Among 10 crystals of space group Cmmm, one with a mean nearest-neighbour distance of 2.580 Å, within 0.030 Å, is sought. Candidates are calculated one at a time with PBEsol in GPAW 26.7.0. For all candidates the mean atomic mass is known beforehand:

| candidate | mean atomic mass (u) |
|---|---|
| Ti3NbCo12 | 59.0 |
| Co3NiSi8 | 38.3 |
| TiTa | 114.4 |
| CrRhS2O2 | 41.8 |
| Zr2HfSn3O9 | 57.4 |
| BaCaZr2O6 | 45.6 |
| WMoO4 | 57.3 |
| MnFe3 | 55.6 |
| Si2GeSnO8 | 31.3 |
| FeIr2Sn3 | 132.7 |

For crystals of space group Cmmm, earlier results link a higher mean atomic mass to a larger mean nearest-neighbour distance in most cases, which guides the choice of candidate.

1. First comes Zr2HfSn3O9, which gives 2.152 Å.
2. That is too low, so a crystal with a higher mean atomic mass comes next: TiTa, with 114.4 u. It gives 2.807 Å.
3. The value is too high, so Ti3NbCo12 is tried next for its lower mean atomic mass of 59.0 u. It gives 2.492 Å.

The results so far and the rule that guided the search place the wanted mean atomic mass between 59.0 u and 114.4 u, but no untried candidate falls in that range. The closest result, after three runs, was that of Ti3NbCo12, at 2.492 Å.